### Screening crystals of 5 elements by formation energy

Calculations with PBEsol in Quantum ESPRESSO are used, one candidate at a time, to find which of 12 crystals of 5 elements reaches a formation energy of -0.584 eV/atom, allowing 0.090 eV/atom. Already known for all of them, the mean atomic mass is shown in the following table.

```
candidate      structure  mean atomic mass (u)
MgZnSiGeO6            R3                    29
Zr2Hf3TiC3N3        P31m                    70
BaZrTiSnO6          P4mm                    49
MgHgSnSe2S2           C2                    81
Ba2SrCaTi4O12     I4/mmm                    39
SrLi2TaNbO7         I4mm                    41
TiSi2GeN4O2           P1                    26
ZrZn2Cu4GeS8        Amm2                    50
Y2ScAlGa4N8         P3m1                    40
Ni2PdPtSiGe3          Pm                    83
NaSrNbBiO6         F-43m                    51
Y2Sc2AlInN6         P2/m                    41
```

Within crystals of 5 elements, previous results suggest that a higher mean atomic mass usually comes with a higher formation energy, so the mean atomic mass serves as a guide.

First to be calculated is Y2Sc2AlInN6, which comes out at -1.371 eV/atom. To bring the result up, a crystal with a higher mean atomic mass is needed, and NaSrNbBiO6, with a mean atomic mass of 51 u, gives -2.106 eV/atom. The rule of thumb fails for NaSrNbBiO6, whose result lies further from the target than before. Evidently the mean atomic mass is not the only factor, and the search proceeds. Since the result lies below the target, the next candidate should have a higher mean atomic mass. The crystal MgHgSnSe2S2, with 81 u, gives -0.552 eV/atom. This meets the target of -0.584 eV/atom within the tolerance, so this crystal is the match, after three runs.